## Matching a wanted mean nearest-neighbour distance within crystals of space group P6_3mc

Among 11 crystals of space group P6_3mc, we look for one whose mean nearest-neighbour distance equals 2.8390 Å, within 0.0300 Å, calculating one candidate after another with WC in SIESTA. The following table gives the mean atomic mass of the candidates, known before the search.

| candidate | mean atomic mass (u) |
|---|---|
| Zn3SeS2 | 56.54 |
| HfSiC2 | 57.65 |
| MoSn | 107.33 |
| SiSn | 73.40 |
| HgS | 116.33 |
| SnC | 65.36 |
| LuAuSn | 163.55 |
| TiSiC2 | 24.99 |
| TiAlWC | 67.67 |
| ZrSiC2 | 35.83 |
| MgTe | 75.95 |

Among crystals of space group P6_3mc, a higher mean atomic mass mostly goes with a larger mean nearest-neighbour distance, according to earlier results. The search uses this to choose among the candidates.

1. We start with HfSiC2, which gives 1.9584 Å.
2. The result lies below the target. We move to a higher mean atomic mass and take HgS (116.33 u), which yields 2.5651 Å.
3. To bring the result up toward the target, we choose a higher mean atomic mass: LuAuSn with 163.55 u, giving 2.8234 Å.

This crystal is the one the search looks for, so the search ends here.